A worked example: biaxial strain in the (001) plane and the mean nearest-neighbour distance of Co2Ni3Si10 (I4/mmm)

The task is to find the biaxial strain in the (001) plane at which Co2Ni3Si10 (I4/mmm) has a mean nearest-neighbour distance of 2.2985 Å. A result within 0.0007 Å counts. We use PET-OMat-S in UPET 0.3.1. The available settings are -4.5, -3, -1.5 and 0 %. No values in between can be computed here.

Run one, at 0 %, gives 2.3151 Å. Physics tells us that stretching a crystal usually moves its atoms apart. The value is too high, so we step to -3 %. The result is 2.3008 Å. Right direction, too small a step. We continue to -4.5 %. There the value is 2.2972 Å. Neither -4.5 % nor -3 % works. They are neighbouring settings, and the target of 2.2985 Å lies between their results, but outside the tolerance of each. The best we can offer is -4.5 %, with 2.2972 Å. A straight line between the two points crosses the target at about -4.0 %.

Below, each run appears once, in the order in which it was made.

```
strain (%)	mean nearest-neighbour distance (Å)
0	2.3151
-3	2.3008
-4.5	2.2972
```